**Adjusting pressure to reach a target lattice parameter c for Sr2ZrHfO6 (P4/mmm)**

We sought the pressure at which the lattice parameter c of Sr2ZrHfO6 (P4/mmm) reaches 8.134 Å, within 0.010 Å, using PBEsol calculations in VASP. Runs are available at 0, 4, 8 and 16 GPa and at no other settings.

A calculation at 16 GPa gives a value of 8.016 Å. The current value is too low. As pressure usually shortens the lattice parameters, the appropriate next setting is 8 GPa, and this yields 8.114 Å. The previous step fell short of the target while moving the right way. The next setting, 4 GPa, gives 8.170 Å. Settings 4 GPa and 8 GPa are adjacent among those available, and the target of 8.134 Å lies between their results, yet neither result falls within the tolerance. The closer of the two is 8 GPa, with 8.114 Å. A linear interpolation between the two results reaches the target at about 6.6 GPa.